Search over 12 crystals of space group P4/nmm for a maximum zone-centre phonon frequency without LO shift of 512 cm⁻¹, within 10 cm⁻¹. One r2SCAN+rVV10 calculation per candidate, run in VASP.

Already available for all candidates is the mean atomic mass:

\begin{tabular}{lr}
\hline
candidate & mean atomic mass (u) \\
\hline
CuSe & 71.3 \\
CuBr & 71.7 \\
CdO & 64.2 \\
HfSiSe & 95.2 \\
PbS & 119.6 \\
GeSnO2 & 55.8 \\
SnS & 75.4 \\
GeO & 44.3 \\
Pb2SeS & 131.4 \\
SnSe & 98.8 \\
SnO & 67.4 \\
CuI & 95.2 \\
\hline
\end{tabular}

The choice of candidates follows a trend seen earlier for crystals of space group P4/nmm. Those with a higher mean atomic mass mostly have a lower maximum zone-centre phonon frequency without LO shift. SnS is calculated first and gives 218 cm⁻¹. Below target. Next is GeO, with a lower mean atomic mass of 44.3 u: 517 cm⁻¹. That is within the tolerance around the target of 512 cm⁻¹, so this crystal is the answer. The search took two runs.